Using PBEsol in the unnamed plane-wave code, I searched for the thickness of a film with (001) faces at which Zr2Cu (I4/mmm) has a density of states near the Fermi level of 2.00 states/eV per atom, within 0.04 states/eV per atom. As for the grid, it covers 5.5, 11, 16.6 and 22.1 Å and nothing in between, since no other settings could be run.

Starting at 16.6 Å, the result is 1.29 states/eV per atom. To see which way to go from a value that is too low, a second run at 11 Å is needed. It gives 1.60 states/eV per atom.

Continuing in the same direction to 5.5 Å gives 2.00 states/eV per atom. That matches 2.00 states/eV per atom within tolerance, so the search is done.